Crystals of space group P6/mmm: identification of a crystal with a specified density

The search covers 13 crystals of space group P6/mmm, with the aim of finding a density of 4.7 g/cm³ (tolerance 0.3 g/cm³). Candidates were calculated one after another with PBE in VASP 6.6.1. Known values of the mean atomic mass for the candidates are as follows.

```
candidate,mean atomic mass (u)
BeSn2S3,57.10
Pt2SeS,125.30
GaMo2,87.21
Ga3BSb2,77.25
Pd4B,87.30
BeS4,27.45
BaSr2S3,68.12
Sc2GaP3,42.09
Mg2H3,10.33
KHoC,72.01
GaIn3P2,79.36
LaLu2N3,88.48
Si2Br,45.36
```

Among crystals of space group P6/mmm, a higher mean atomic mass has mostly gone with a higher density in earlier results, and the selection was made accordingly. The first candidate is Si2Br, with a density of 3.3 g/cm³. Since the value falls short of the target, BeSn2S3 was taken next because of its higher mean atomic mass of 57.10 u. The result is 3.6 g/cm³. From a straight line through the previous two results, the target corresponds to a mean atomic mass of about 100.15 u. LaLu2N3, at 88.48 u, is nearest among those left. Its result is 9.3 g/cm³. A straight line through the last two results puts the target at a mean atomic mass of about 63.16 u. Of the remaining candidates, BaSr2S3 (68.12 u) comes nearest and gives 2.1 g/cm³. The linear estimate from the last two results is a mean atomic mass of about 75.47 u. The closest remaining candidate is Ga3BSb2, with 77.25 u, and it yields 5.7 g/cm³. Linear estimate: a mean atomic mass of about 74.71 u. Nearest remaining candidate: KHoC, with 72.01 u. Result: 4.6 g/cm³. With this result within the tolerance, the search is complete. It required six runs.